Search among crystals of two elements for a given elastic constant C44

Which of 11 crystals of two elements has an elastic constant C44 of 95 GPa, within 4 GPa? Candidates are calculated one after another with revPBE, run in SIESTA. Earlier calculations give the following values of mean nearest-neighbour distance for the candidates.

```
candidate    structure  mean nearest-neighbour distance (Å)
Li3Hg            Fm-3m                               2.8026
FePd3       Cu3Au type                               2.7664
SiGe       zinc blende                               2.4580
CdAu           WC type                               2.9652
RuSi             P2_13                               2.4020
CoSi2         fluorite                               2.3339
Al2Rh           P4/mmm                               2.5667
InPt3       Cu3Au type                               2.8837
Ge3C             P-4m2                               2.2214
ZnAu         CsCl type                               2.7502
SiC        zinc blende                               1.9082
```

Previous results for crystals of two elements indicate that a larger mean nearest-neighbour distance mostly comes with a lower elastic constant C44. Candidates were chosen with this in mind.

The search starts with SiC, for which an elastic constant C44 of 241 GPa is obtained.

The result is too high, so a crystal with a larger mean nearest-neighbour distance is taken next: FePd3, with 2.7664 Å. It gives 96 GPa.

This crystal is the one sought, and the search ends.